To determine at which biaxial strain in the (001) plane the density of ZrC (rock salt) comes to 6.653 g/cm³ (within 0.030 g/cm³), we performed a series of r2SCAN calculations with the unnamed plane-wave code. Runs can be carried out only at -1.5, 0, +1.5 and +3 %, with no intermediate settings.

The first run, at +1.5 %, gives 6.407 g/cm³. With the current value too low, the choice of the next setting follows from the fact that stretching a crystal usually lowers its density. Accordingly, 0 % is calculated next and yields 6.557 g/cm³. From a straight line through the last two points, the target should lie at roughly -1.0 %. The run at -1.5 %, the nearest setting available, yields 6.710 g/cm³. Neither -1.5 % nor 0 %, which are adjacent among the available settings, brings the result within the tolerance, even though the target of 6.653 g/cm³ lies between their results. The closest is -1.5 %, with 6.710 g/cm³. On a straight line between the two results, the target would be reached at about -0.9 %.